Which of 10 point defects in crystals that contain arsenic has a change in volume per atom of -2.82 %, within 0.20 %? We calculate the change in volume per atom with PBE in VASP 6.6.1, one candidate at a time. Earlier calculations give the distance to the site's neighbours for every candidate, as shown in the following table.

```
candidate,crystal structure,defect,mean distance to neighbours (Å)
GaIn2As2P,P3m1,"Ge-doped, cell of 24 atoms",2.549
B2SbAs,P-4m2,25% Ge,2.129
In5As2P3,I-4m2,20% Si,2.415
CuAgAs2Te2,Pmn2_1,"P-doped, cell of 24 atoms",2.393
Ga3InAs4,R3m,"Si-doped, cell of 32 atoms",2.466
Al2AsP,Pm,8.33% S,2.481
AlIn4As3P2,R3m,8.33% Cd,2.599
AlIn2AsP2,P3m1,"C-doped, cell of 24 atoms",2.179
In2AsP,R3m,"Zn-doped, cell of 28 atoms",2.460
GaInAs2,P3m1,"Zn-doped, −1.5% biaxial strain in the (0001) plane, cell of 36 atoms",2.497
```

For point defects in crystals that contain arsenic, a larger distance to the site's neighbours has mostly gone together with a larger change in volume per atom in earlier results, and this helps us decide which candidate to try. First, we calculate Si-doped Ga3InAs4. The result is 0.42 %. Since the result is above the target, we look for a smaller distance to the site's neighbours. C-doped AlIn2AsP2, at 2.179 Å, gives -3.83 %. Too low. The next choice is P-doped CuAgAs2Te2, with a larger distance to the site's neighbours of 2.393 Å, and it yields -2.91 %. The search ends with P-doped CuAgAs2Te2, whose value of -2.91 % meets the target.